Using PET-OMat-S in UPET 0.3.1, I searched for the share of Be replaced by Mg at which the calculated lattice parameter c of Be5CdTe6 (P31m) equals 7.5288 Å to within 0.0400 Å. Calculations can be carried out only at the following settings: 0, 20, 60, 80 and 100 %.

I started the search at 20 %, which gave 6.9545 Å. The result is too low, but one point cannot show the direction of change, so I added a run at 80 %. This gave 7.3715 Å.

This step went the right way but fell short, so the next run used 100 %. It gave 7.5256 Å. With this value inside the tolerance, I stopped the search after three runs in total.